### Biaxial strain in its plane and the minimum direct gap of BiSbTe3 (single layer)

The search described here concerns the biaxial strain in its plane at which the minimum direct gap of BiSbTe3 (single layer) attains 1.097 eV, allowing a deviation of 0.004 eV. It relies on calculations with rSCAN, run in VASP. The crystal structures used in these calculations had previously been relaxed with PBEsol. For this purpose, computations are limited to the values 0, +0.75, +1.5 and +3 %.

An initial calculation at 0 % yields 1.139 eV. The search began at the edge of the range of settings, where the computed value proved too high. All remaining candidates lie on a single side, and among them +1.5 % is examined next, with a result of 1.099 eV. This agrees with the target within the tolerance, so no further calculation is required.